**Search among crystals of space group Imm2 that contain phosphorus for a specified value of the Young's modulus**

A Young's modulus of 85 GPa, within 7 GPa, is sought among 12 crystals of space group Imm2 that contain phosphorus. For this purpose, the candidates are calculated individually with SevenNet 0.13.0 at the SevenNet-l3i5 level.

For each candidate, the formation energy has been obtained in earlier calculations. These values are collected in the table below.

| candidate | formation energy (eV/atom) |
|---|---|
| TaNb5As2P4 | -0.87 |
| Al2Ga3AsP4 | -0.50 |
| In5Sb2As2P | -0.18 |
| Al3As2P | -0.55 |
| Al5AsP4 | -0.62 |
| In8Sb6AsP | -0.13 |
| Nb2AsP | -0.85 |
| AlIn2P2N | -0.24 |
| Al2Ga2InP5 | -0.47 |
| Al2Ga3As2P3 | -0.47 |
| AlGa2P2N | -0.43 |
| AlGaInP3 | -0.42 |

Among crystals of space group Imm2 that contain phosphorus, earlier results indicate that the Young's modulus is mostly lower where the formation energy is higher. This trend was used in selecting candidates. Starting with AlGa2P2N, a value of 102 GPa is obtained. As the value exceeds the target, a candidate with a higher formation energy is chosen, namely AlGaInP3 (-0.42 eV/atom), which yields 95 GPa. Since the value is too high, the search moves to a higher formation energy. For AlIn2P2N, with -0.24 eV/atom, 80 GPa is obtained. This crystal is thus the one sought, and no further candidates were calculated. In total, three runs were made.